Searching for a wanted band gap across crystals of space group R-3m that contain fluorine

The task is to pick, from 9 crystals of space group R-3m that contain fluorine, a crystal whose band gap is 6.23 eV, give or take 0.10 eV. Each candidate is calculated in turn with PBE, using FLEUR MaX-R8.1. Before these calculations, the crystal structures had been relaxed with PBEsol.

For each candidate, the mean atomic mass is already available. The table below lists it.

```
candidate  mean atomic mass (u)
BaPbF6                     57.3
K2Na3F5                    24.2
LuTeF                     107.2
RbLuF4                     56.1
YOF                        41.3
Na2BrF                     36.2
LuOF                       70.0
LiHF2                      11.5
CsLuF4                     64.0
```

Earlier results for crystals of space group R-3m that contain fluorine show that those with a higher mean atomic mass mostly have a smaller band gap. We can use this to guide our choice among the candidates.

To begin, we calculate BaPbF6 and obtain a band gap of 3.08 eV. Since the value is too low, a crystal with a lower mean atomic mass is chosen next. This is K2Na3F5, with 24.2 u, and it gives 6.20 eV. This matches the target of 6.23 eV, so this crystal is the one we were looking for. The search took two runs.